Which of these 14 crystals that contain sodium reaches a maximum zone-centre phonon frequency without LO shift of 762.4 cm⁻¹? A miss of up to 30.0 cm⁻¹ is allowed. We compute the maximum zone-centre phonon frequency without LO shift of one candidate after another, using PBEsol in the unnamed code.

Each candidate's mean nearest-neighbour distance is already known from earlier work. Here they are.

| candidate | structure | mean nearest-neighbour distance (Å) |
|---|---|---|
| Na2La2Zr3O10 | I4/mmm | 2.102 |
| KNa2Cl3 | Immm | 2.822 |
| NaCdAgSiS4 | I-4 | 2.304 |
| NaMgPO3 | Cmcm | 1.873 |
| NaLi3H8N4 | C2 | 1.310 |
| Na5AgTe3 | P-62m | 2.915 |
| KNaTa2O6 | P4/mmm | 2.141 |
| NaLiAl2O4 | C222_1 | 1.849 |
| NaLi2F3 | Immm | 2.020 |
| NaIn2 | cubic Laves | 3.239 |
| ThNa2F6 | P-62m | 2.272 |
| NaHgP | P4/nmm | 2.785 |
| Na4HgAs2 | R-3m | 2.771 |
| Na2Nb4O11 | C2/m | 1.897 |

Earlier work on crystals that contain sodium helps here. In those crystals, the maximum zone-centre phonon frequency without LO shift mostly falls as the mean nearest-neighbour distance rises. So we pick candidates accordingly. Our first choice is NaIn2. The calculation gives 185.4 cm⁻¹. A smaller mean nearest-neighbour distance should bring the value up. So we try KNa2Cl3, at 2.822 Å. The result is 211.9 cm⁻¹. Too low. The next candidate should have a smaller mean nearest-neighbour distance. We take NaCdAgSiS4 (2.304 Å), which gives 512.9 cm⁻¹. Drawing a straight line through the last two results suggests a mean nearest-neighbour distance of about 1.875 Å. Next is NaMgPO3, which comes nearest with 1.873 Å. It returns 768.1 cm⁻¹. That is the crystal we wanted. It took four runs.